Locating a crystal with a given mean nearest-neighbour distance among crystals of space group P4/nmm

Which of 12 crystals of space group P4/nmm has a mean nearest-neighbour distance of 2.38 Å, to within 0.03 Å? The mean nearest-neighbour distance is calculated for one candidate at a time, with SevenNet-l3i5 in SevenNet 0.13.0.

The table below lists the mean atomic mass of each candidate, which is already known.

```
candidate   mean atomic mass (u)
CdHgO2                        86
CsHfSb                       144
TiBrCl                        54
PdIrGe                       124
TiCo                          53
ZrSO                          46
Ca2FeClO3                     31
ScCoTe                        77
LuClO                         75
Na2BH4ClO4                    13
CdPtPb                       172
CaGaN                         41
```

Previous work on crystals of space group P4/nmm shows that a higher mean atomic mass mostly comes with a larger mean nearest-neighbour distance, which gives us a sensible order in which to try the candidates.

The search begins with CaGaN, for which the result is 2.04 Å.

Since the value is too low, we try LuClO, whose mean atomic mass is higher at 75 u. The result is 2.45 Å.

The value lies above the target, and the next choice is therefore TiBrCl, with a lower mean atomic mass of 54 u. Its result is 2.80 Å.

The rule of thumb fails here: TiBrCl lies further from the target than before. The mean atomic mass is not all that counts, and the search continues. Since the value is too high, we try ZrSO, whose mean atomic mass is lower at 46 u. The result is 2.39 Å.

As this falls within the tolerance, the search ends with this crystal, after four runs in total.